One of 11 films with (11-20) faces is wanted whose electron affinity is 1.622 eV within 0.080 eV. The electron affinity comes from LDA runs in Quantum ESPRESSO 7.5, one crystal per run.

For every candidate, the band gap is already available from previous calculations and is listed below.

```
candidate              crystal structure                    film  band gap (eV)
ZnCdSe2(11-20)                       R3m                   8.1 Å            1.5
Al2Ga2In2SbAs5(11-20)                  –  8 Å, Sb at the surface            0.9
YSc2AlN4(11-20)                      R3m                   6.3 Å            1.1
NaYF4(11-20)                           –   8 Å, Y at the surface            6.1
Ga3SbAsP(11-20)                     P3m1                   4.0 Å            1.4
ScAlCu2O4(11-20)                   P-3m1                   6.0 Å            1.8
AlGaSbAs(11-20)                      R3m                   8.3 Å            0.8
InAlN2(11-20)                       P3m1                   9.8 Å            1.1
NaSnP(11-20)                      P6_3mc                   7.7 Å            1.0
In3AsP2(11-20)                      P3m1                   6.3 Å            0.4
Hg2TeSe(11-20)                      P3m1                   6.6 Å            1.0
```

In earlier results for films with (11-20) faces, band gaps and electron affinities mostly move in opposite directions: a larger band gap, a smaller electron affinity. The selection follows this trend.

First run: ScAlCu2O4(11-20), giving 2.845 eV. Too high, so next comes a crystal with a larger band gap: NaYF4(11-20), at 6.1 eV. It gives 1.609 eV. This crystal matches the target value 1.622 eV, so the search stops after two runs.